For 10 films with (11-20) faces, HISS calculations in the unnamed plane-wave code determine the ionisation energy one crystal at a time until one matches 12.207 eV within 0.200 eV. A prior relaxation with r2SCAN provides the crystal structures for these calculations. The table below shows the band gap of each candidate, as found in earlier calculations.

```
candidate          crystal structure    film  band gap (eV)
CuSiAsS(11-20)                   R3m   9.4 Å          1.244
Al3GaP2N2(11-20)                P3m1   7.0 Å          2.789
MnNiF6(11-20)                    R-3   4.9 Å          3.240
Ca2SF2(11-20)                  P-3m1   9.7 Å          4.296
Ga4BSb2As3(11-20)                R3m   4.0 Å          2.179
GaInF6(11-20)                    R-3   7.8 Å          6.915
PbTe(11-20)                NiAs type  11.2 Å          0.363
ZnMoN2(11-20)               P6_3/mmc   5.8 Å          1.081
MgZn2N2(11-20)                 P-3m1   6.6 Å          2.314
Al3InBAs5(11-20)                 R3m   7.9 Å          1.839
```

Earlier results for films with (11-20) faces show that those with a larger band gap mostly have a higher ionisation energy. This guides the choice among the candidates. The search begins with PbTe(11-20), which gives 4.701 eV. To raise the value, the next candidate is GaInF6(11-20), with a larger band gap of 6.915 eV. It gives 12.203 eV. This crystal meets the target, and the search ends.